## Volume per atom across crystals of space group P-6m2: progress toward a match

We have been working through 13 crystals of space group P-6m2 to find one with a volume per atom of 13.235 Å³, within 0.500 Å³, by calculating the volume per atom of each candidate in turn with PBE in VASP.

Below, each candidate appears with its mean atomic mass, which was available from the outset.

```
candidate   mean atomic mass (u)
HfZnIn2O6                   57.0
VMoN2                       43.7
VWN2                        65.7
AlSb2P3                     60.6
Al2Ga2Ni7                   54.9
Ag2Hg                      138.8
InAg9Sb2                   110.8
InCo3AgBi                  101.4
In2Co2AgAu                 108.7
NiCuPt2                    128.1
TiAu                       122.4
Al2In3Ag3                   90.3
Al3WN4                      40.1
```

Among crystals of space group P-6m2, a higher mean atomic mass has generally gone together with a larger volume per atom in earlier results, so the search was steered accordingly.

For TiAu, the first candidate, the volume per atom turned out to be 17.616 Å³.

That was higher than wanted, so the search continued with Al2In3Ag3, which has a lower mean atomic mass at 90.3 u. Its result was 21.251 Å³.

The result for Al2In3Ag3 moved away from the target, contrary to the rule of thumb, so the mean atomic mass is evidently not all that counts. We continued the search from there. With the value above the target, we moved to Al3WN4, whose mean atomic mass of 40.1 u is lower, and found 9.151 Å³.

The last two results, joined by a straight line, suggest a mean atomic mass of about 57.0 u. The nearest remaining candidate is HfZnIn2O6 (57.0 u), for which we found 13.240 Å³.

The search therefore stopped with this crystal as the one being looked for.